Searching crystals of space group I-4m2 that contain oxygen for a chosen elastic constant C13

Among 10 crystals of space group I-4m2 that contain oxygen, which has an elastic constant C13 of 117 GPa? We accept a deviation of 2 GPa. The elastic constant C13 comes from SevenNet-l3i5 calculations in SevenNet, one candidate at a time. Each candidate's mean nearest-neighbour distance, taken from earlier calculations:

```
candidate,mean nearest-neighbour distance (Å)
TiTaO4,2.0089
ZrNbSi2O8,1.7243
TiSiSn2O8,1.7944
ScTaSi2O8,1.7132
TiSi2SnO8,1.7101
HfSi2SnO8,1.7224
LaTi2TaO8,1.8991
LaTa2CuO7,2.0358
ZrSi2SnO8,1.7269
LuNbSiGeO8,1.7742
```

Earlier results for crystals of space group I-4m2 that contain oxygen link the two properties: a larger mean nearest-neighbour distance usually means a lower elastic constant C13. We use this to choose. The first calculation, for TiSi2SnO8, gives an elastic constant C13 of 155 GPa. The value is too high. Next comes LaTi2TaO8, whose mean nearest-neighbour distance is larger, at 1.8991 Å. It gives 104 GPa. Since the value is too low, the next candidate has a smaller mean nearest-neighbour distance. That is TiSiSn2O8, with 1.7944 Å. Its result is 117 GPa. So this crystal is the one. The search took three runs.